We wish to determine the biaxial strain in the (001) plane for which W3Mo3B2P2 (Amm2) has a volume per atom of 12.23 Å³, allowing a tolerance of 0.03 Å³. Each trial is a calculation with LDA, carried out in GPAW. The search is restricted to the settings at which runs can be performed, namely -2, -1, 0, +1 and +2 %.

Starting at 0 %, we obtain 12.39 Å³. We know from physics that stretching a crystal usually gives it more volume. With the present value too high, the appropriate next setting is −1 %, and the calculation there gives 12.24 Å³. At −1 % we obtain 12.24 Å³, which is within the required tolerance of the target. This concludes the search after two runs.